Calculations with LDA in SIESTA 5.4.2 were run to find the thickness of a film with (010) faces that brings the minimum direct gap of Cd3HgTe4 (Cm) to 1.50 eV, within 0.05 eV. The crystal structures were relaxed with PBEsol before these calculations. Runs are restricted to 4.6, 6.9, 9.2 and 11.5 Å, and no intermediate settings can be computed.

Starting at 11.5 Å, the calculation yields 1.30 eV.

A value that is too low, from a first run at an extreme setting, leaves settings on one side only. Next in line was 9.2 Å, which gave 1.52 eV.

The target of 1.50 eV is met within the tolerance, and no further runs are needed.